## Looking through crystals that contain gallium for a given mean nearest-neighbour distance

We have 10 crystals that contain gallium and want one whose mean nearest-neighbour distance is 1.91 Å, give or take 0.03 Å. We calculate the mean nearest-neighbour distance for one candidate after another with SevenNet-0 in SevenNet 0.13.0.

We start with what we have, the mean atomic mass of every candidate:

```
candidate   structure  mean atomic mass (u)
GaInAs2        P4/mmm                 83.60
YV2GaO8           I-4                 32.38
V2MnGa2Ni3      Pn-3m                 59.04
LaYGa2O6        P-3m1                 46.33
GaInAsP          P3m1                 72.61
GaIn2BP4           Pm                 54.26
GaFe2N3          Imm2                 37.24
YGaFe3Bi        P-6m2                 89.19
GaBiN2           P3m1                 76.68
AlGaInN3           Cm                 42.26
```

If we look at earlier results for crystals that contain gallium, a higher mean atomic mass mostly comes with a larger mean nearest-neighbour distance. We choose the next candidate with that in mind. We try YGaFe3Bi first and find 2.63 Å. Too high. We move to a lower mean atomic mass and take LaYGa2O6, whose mean atomic mass is 46.33 u. It gives 2.02 Å. If we draw a straight line through the last two points, the target sits near a mean atomic mass of 38.60 u. The closest remaining candidate is GaFe2N3, at 37.24 u, and it gives 1.87 Å. Fitting a straight line to the last two results, we land at a mean atomic mass of roughly 39.66 u. Among those left, AlGaInN3 is closest with 42.26 u, and it gives 1.97 Å. Here the search comes up empty. The rule and the data so far tell us to look for a mean atomic mass between 37.24 u and 42.26 u. We go through the remaining candidates, and none of them lies there. Of all the results, the value for GaFe2N3, 1.87 Å, comes nearest.